## A search among crystals of space group Fm-3m for a prescribed band gap

Among 9 crystals of space group Fm-3m, one with a band gap within 0.2 eV of 1.4 eV is sought. Calculations are performed with mBJ in VASP 6.6.1 for a single candidate at a time. The geometries were taken from an earlier relaxation with PBEsol. Known values of the mean atomic mass are listed for each candidate in the table below.

\begin{tabular}{lr}
\hline
candidate & mean atomic mass (u) \\
\hline
KLaHf2O6 & 63.1 \\
Ca2ZrSnO6 & 38.6 \\
WSeO6 & 44.9 \\
Sr2HfTiO6 & 49.8 \\
Ca6ZrO8 & 30.6 \\
KLaZr2O6 & 45.6 \\
KLaTi2O6 & 37.0 \\
K2AgBiI6 & 115.6 \\
CsKMg2F6 & 33.5 \\
\hline
\end{tabular}

The choice of candidates is guided by earlier results for crystals of space group Fm-3m, in which a higher mean atomic mass mostly accompanies a smaller band gap.

Sr2HfTiO6 is calculated first. Its band gap is 3.7 eV. This is too high, so a crystal with a higher mean atomic mass is taken next. The choice is KLaHf2O6, with a mean atomic mass of 63.1 u, and it gives 2.6 eV. As the result exceeds the target, the next candidate should have a higher mean atomic mass. K2AgBiI6, at 115.6 u, is chosen and yields 1.3 eV. It is thus the crystal that was sought, and the search ends here.